The goal is to find the strain along [100] under uniaxial stress at which the transverse strain for SnSiO4 (Cmmm) comes to -0.24 %, within 0.06 %. I ran rigid-ion Morse calculations in LAMMPS at several settings. We can only run at -1.6, -0.8, +0.8 and +1.6 %, which means the closest match among those is the best we can report.

First run: -0.8 %, giving 0.28 %.

As the value is too high and a crystal that is stretched in one direction usually shrinks across it, the search shifts to +0.8 %. That run gave -0.28 %. This one is inside the tolerance, which ends the search.